At what pressure does the band gap of KF (rock salt) reach 7.837 eV, to within 0.040 eV? We answer this with calculations using r2SCAN in Quantum ESPRESSO 7.5. The choice is restricted to 0, 2.5, 5, 7.5 and 10 GPa, since these are the only settings at which a run can be made.

Our first calculation is made at 0 GPa. It gives 6.888 eV. Starting at an end of the range gave a value that was too low. That leaves a single direction to search in, and the next choice is 5 GPa. It yields 7.503 eV. A straight line through the last two runs reaches the target at about 7.7 GPa. The nearest setting available is 7.5 GPa, which gives 7.745 eV. Right direction, not far enough. At 10 GPa, one step further, the result is 7.947 eV. The search ends without a match. Of the two neighbouring settings 7.5 GPa and 10 GPa, whose results enclose 7.837 eV, 7.5 GPa comes closest with 7.745 eV, though still outside the tolerance. If we draw a straight line between the two results, it meets the target at about 8.6 GPa.